Goal: a defect formation energy of 2.802 eV, to within 0.300 eV. The candidates are 14 indium vacancies. r2SCAN calculations in VASP are run for one at a time. We start from earlier calculations. They give the following outward shift of the neighbours for the candidates.

| candidate | crystal structure | defect | mean outward shift of neighbours (Å) |
|---|---|---|---|
| AlIn5N6 | P3m1 | In vacancy (site 2 of 5), cell of 35 atoms | 0.200 |
| AlGa3In4N8 | P3m1 | In vacancy (site 2 of 4), cell of 47 atoms | 0.101 |
| In6AsP5 | C222 | In vacancy (next to 4 P), cell of 23 atoms | -0.051 |
| AlIn2As2P | Imm2 | In vacancy, cell of 29 atoms | -0.197 |
| MgIn2O4 | spinel | In vacancy, cell of 27 atoms | 0.206 |
| In2SbP | P3m1 | In vacancy (next to 1 P and 3 Sb), cell of 35 atoms | -0.457 |
| Ga2InP3 | Cmc2_1 | In vacancy, cell of 23 atoms | -0.100 |
| In6Sb5As | P3m1 | In vacancy (site 1 of 6), cell of 35 atoms | -0.369 |
| Cr6InSi | Pm-3 | In vacancy, cell of 31 atoms | -0.152 |
| ScInO3 | R-3 | In vacancy, cell of 39 atoms | 0.187 |
| InN | zinc blende | In vacancy, cell of 31 atoms | 0.242 |
| KInTe2 | I4/mcm | In vacancy, cell of 31 atoms | 0.288 |
| Y3ScIn2N6 | Pmmm | In vacancy, cell of 23 atoms | 0.252 |
| Al2InSb3 | Imm2 | In vacancy, cell of 29 atoms | -0.338 |

We can use a trend here. Earlier results for indium vacancies show that the defect formation energy is mostly higher where the outward shift of the neighbours is larger. This points to the next candidate.

The search begins with the In vacancy in Ga2InP3. It gives 4.320 eV.

Too high. We move to a smaller outward shift of the neighbours and pick the In vacancy in Al2InSb3 (-0.338 Å). The result is 3.008 eV.

That is close enough to 2.802 eV. The search ends after two runs.